Which of 13 crystals that contain fluorine has a band gap of 3.51 eV, within 0.20 eV? The band gap is calculated for one candidate at a time with optB88-vdW in CP2K. For all candidates, the mean atomic mass is known beforehand:

```json
[
  {"candidate": "K2NaScF6 (Fm-3m)", "mean atomic mass (u)": 26},
  {"candidate": "AgF (rock salt)", "mean atomic mass (u)": 63},
  {"candidate": "KYI2F2 (R3m)", "mean atomic mass (u)": 70},
  {"candidate": "SnAsF (P3m1)", "mean atomic mass (u)": 71},
  {"candidate": "KCuF2 (P4/mmm)", "mean atomic mass (u)": 35},
  {"candidate": "La2CF (R-3m)", "mean atomic mass (u)": 77},
  {"candidate": "CsCdF3 (cubic perovskite)", "mean atomic mass (u)": 60},
  {"candidate": "ZnF2 (rutile)", "mean atomic mass (u)": 34},
  {"candidate": "Na2ClF (P4/mmm)", "mean atomic mass (u)": 25},
  {"candidate": "LaYCF (P3m1)", "mean atomic mass (u)": 65},
  {"candidate": "Cs2PtBr3F3 (Fmm2)", "mean atomic mass (u)": 84},
  {"candidate": "KLi3F4 (Pm-3m)", "mean atomic mass (u)": 17},
  {"candidate": "AuF (rock salt)", "mean atomic mass (u)": 108}
]
```

Earlier results for crystals that contain fluorine show that those with a higher mean atomic mass mostly have a smaller band gap. This guides the choice.

Run 1 is SnAsF. Its band gap is 0.18 eV.

Since the value is below the target, a candidate with a lower mean atomic mass follows: KCuF2, at 35 u. Result: 0.00 eV.

Contrary to the rule of thumb, KCuF2 is further from the target than the previous candidate. The mean atomic mass is not the only factor. Since the value is below the target, a candidate with a lower mean atomic mass follows: KLi3F4, at 17 u. Result: 6.02 eV.

A straight line through the last two results puts the target at a mean atomic mass of about 25 u. Of the remaining candidates, Na2ClF comes nearest, with 25 u. It gives 5.25 eV.

A linear estimate from the last two results gives a mean atomic mass of about 43 u. The closest remaining candidate is ZnF2 (34 u), which yields 3.45 eV.

The target value 3.51 eV is met by this crystal, and the search stops.